### Which of the crystals of space group R3m that contain antimony has the wanted mean nearest-neighbour distance?

Using MACE 0.3.16 with MACE-MPA-0, candidates from 13 crystals of space group R3m that contain antimony are calculated one by one until the mean nearest-neighbour distance matches 2.832 Å within 0.020 Å.

The following table gives the mean atomic mass, which is known in advance for all candidates:

| candidate | mean atomic mass (u) |
|---|---|
| Al2Ga2InSb5 | 92 |
| ZnAlSbSe | 73 |
| Al4Sb2PN | 50 |
| GaIn3SbP3 | 79 |
| GaAg3Au3Sb | 138 |
| Al4Sb2AsN | 55 |
| AlIn3Sb4 | 107 |
| MnSbO3 | 45 |
| InB6Sb5P2 | 61 |
| Al3Ga2Sb4As | 78 |
| Al4InSb4As | 78 |
| CdSnSb2 | 119 |
| Al8Sb4As3P | 60 |

For crystals of space group R3m that contain antimony, the mean atomic mass and the mean nearest-neighbour distance mostly rise together in earlier results, with a higher mean atomic mass going with a larger mean nearest-neighbour distance. The choice below follows this.

Starting with Al3Ga2Sb4As, the result is 2.621 Å. The result is too low, so the search moves to a higher mean atomic mass. For AlIn3Sb4, with 107 u, the value is 2.790 Å. Next, a linear estimate from the last two results gives a mean atomic mass of about 114 u, so CdSnSb2 (119 u) is calculated. It gives 2.831 Å. Here the search ends, since this is the crystal we wanted.